Our goal is a Debye temperature of 148.0 K, within 5.0 K, and the candidates are 12 crystals of space group Cm. Each is calculated separately with Stillinger-Weber using LAMMPS. Below, the candidates are listed together with their mean atomic mass, which is already known.

<table>
<tr><th>candidate</th><th>mean atomic mass (u)</th></tr>
<tr><td>Cd2Hg3Te4Se</td><td>141.60</td></tr>
<tr><td>Hg7Te5SeS</td><td>153.80</td></tr>
<tr><td>Zn4Cd2Te2SeS3</td><td>76.39</td></tr>
<tr><td>Zn4Cd2Se3S3</td><td>68.29</td></tr>
<tr><td>CdHgS2</td><td>94.28</td></tr>
<tr><td>Cd6Te4SeS</td><td>107.99</td></tr>
<tr><td>Cd3Hg3Te3SeS2</td><td>122.07</td></tr>
<tr><td>Zn4CdTe2Se2S</td><td>81.91</td></tr>
<tr><td>Zn3CdHg2Te6</td><td>122.94</td></tr>
<tr><td>Zn3Te2S</td><td>80.57</td></tr>
<tr><td>Hg4Se3S</td><td>133.92</td></tr>
<tr><td>ZnCd2Hg3Te6</td><td>138.13</td></tr>
</table>

Earlier results for crystals of space group Cm show that those with a higher mean atomic mass mostly have a lower Debye temperature. This trend guides the choice of which candidate to try next.

Taking Hg4Se3S first, we obtain 174.0 K. Being above the target, the result points toward a higher mean atomic mass, so we calculate Cd2Hg3Te4Se (141.60 u) and find 162.8 K. A straight line through the last two results puts the target at a mean atomic mass of about 151.75 u. Of the candidates left, Hg7Te5SeS comes nearest, at 153.80 u, and it gives 147.4 K. After three runs, Hg7Te5SeS gives 147.4 K and so satisfies the target of 148.0 K.